### A target minimum direct gap among sheets that contain tin

Target: a minimum direct gap of 0.918 eV, within 0.070 eV, among 10 sheets that contain tin. Candidates are computed in turn with LDA in SIESTA. Earlier calculations already provide the mean nearest-neighbour distances of the candidates, shown here:

| candidate | form | mean nearest-neighbour distance (Å) |
|---|---|---|
| SnSeS | 3 layers | 2.6357 |
| Sn2SeS3 | 2 layers | 2.6024 |
| PtSnSe2S2 | 3 layers | 2.4652 |
| SnO | 2 layers | 2.2303 |
| CdSn5O6 | single layer | 2.1763 |
| Pt2SnSe3S3 | single layer | 2.4369 |
| ZnSnBr6 | single layer | 2.5929 |
| ZnSnO2 | single layer | 2.0373 |
| CdSnO2 | single layer | 2.1805 |
| Sn2SeS | 2 layers | 2.6610 |

For sheets that contain tin, earlier results suggest that the minimum direct gap is mostly smaller where the mean nearest-neighbour distance is larger, so the choice follows the mean nearest-neighbour distance. The first candidate, CdSnO2, gives 2.729 eV. To come down, the next choice is Sn2SeS, whose mean nearest-neighbour distance of 2.6610 Å is larger. It gives 0.652 eV. Linear estimate: a mean nearest-neighbour distance of about 2.5995 Å. Nearest remaining candidate Sn2SeS3 (2.6024 Å), result 0.907 eV. The result meets the target of 0.918 eV, which ends the search with this crystal.